In this exercise, the minimum direct gap of 11 crystals that contain magnesium is calculated one at a time with PBE in VASP until one comes within 0.090 eV of 1.263 eV. Earlier calculations give the volume per atom of each candidate, listed in the table below.

\begin{tabular}{lrr}
\hline
candidate & structure & volume per atom (Å³) \\
\hline
MgCdO2 & P3m1 & 14.542 \\
MgZnF4 & Cmmm & 11.772 \\
Mg3Cd5SeS7 & R3m & 25.396 \\
Ba4MgZnAs4 & I222 & 32.075 \\
Mg4PdO6 & R-3c & 11.154 \\
MgZnIn4O8 & F-43m & 13.249 \\
MgCu2SnS4 & I-4 & 21.154 \\
MgZn2SnO4 & P-42m & 14.023 \\
MgBeSe4 & P2\_1/c & 20.079 \\
MgZn3Te4 & Pmm2 & 30.752 \\
Mg3Zn2O5 & I4/mmm & 9.845 \\
\hline
\end{tabular}

In earlier results for crystals that contain magnesium, crystals with a larger volume per atom mostly show a smaller minimum direct gap. That is the rule used here to select candidates.

Starting with Mg3Zn2O5, the result is 2.851 eV. With the value above the target, MgBeSe4 is chosen for its larger volume per atom of 20.079 Å³. It yields 1.341 eV. Here the search ends, since this is the crystal we wanted.